At which pressure does the change in volume per atom of ZrHfO4 (R-3m) come to -2.404 %, within 0.100 %? We find out with PET-OMat-S in UPET. Only a fixed set of settings is available: 2, 4, 6 and 8 GPa.

At 8 GPa the calculation gives -3.057 %. With the first run placed at the extreme end of the range and its result too low, the search could only move in one direction. 4 GPa was therefore tried next, giving -1.607 %. The last two runs give a linear estimate of about 6.2 GPa. We choose 6 GPa, the closest setting, and find -2.348 %. This is close enough. We end the search here.